**Selection of a crystal with a target ionisation energy from films with (110) faces**

From a set of 12 films with (110) faces, a crystal with an ionisation energy of 5.247 eV, allowing a deviation of 0.200 eV, is to be found. Each candidate is calculated individually in GPAW at the HSE06@PBE level. The crystal structures used here had been relaxed beforehand with PBE.

Below, each candidate is listed with its band gap from earlier calculations.

```
candidate        crystal structure                     film  band gap (eV)
ZnO(110)               zinc blende                    8.2 Å           2.81
GaAs(110)                        –  10 Å, As at the surface           1.43
MgSe(110)                rock salt                    3.9 Å           2.61
Cs2SnI4Br2(110)               Imm2                    6.9 Å           1.69
SiSe2(110)                   I-42d                    6.3 Å           2.76
RbAu(110)                CsCl type                    8.9 Å           1.22
HfSiO4(110)               I4_1/amd                    9.4 Å           6.17
LiSi2N3(110)                Cmc2_1                    4.6 Å           4.50
SiGeO4(110)                 I4_1md                    8.7 Å           4.61
SnO2(110)                    I-42d                    8.3 Å           3.12
Na2LiGaAs2(110)               Cmce                   13.9 Å           1.31
Na2Se(110)            antifluorite                   14.5 Å           2.78
```

Earlier results for films with (110) faces show that those with a larger band gap mostly have a higher ionisation energy. This is used to guide the choice of candidates. As the first candidate, SiSe2(110) is calculated, and its ionisation energy comes out as 6.779 eV. This result is above the target, so a crystal with a smaller band gap is taken next: Cs2SnI4Br2(110), whose band gap is 1.69 eV. It gives 6.457 eV. A smaller band gap is sought in the next candidate because the last result lies above the target. This leads to RbAu(110), with 1.22 eV, which gives 3.924 eV. From the last two results, a linear estimate points to a band gap of roughly 1.47 eV. Among those left, GaAs(110) is closest with 1.43 eV. It returns 5.309 eV. The target is thereby met within the tolerance, and this crystal is taken as the one looked for.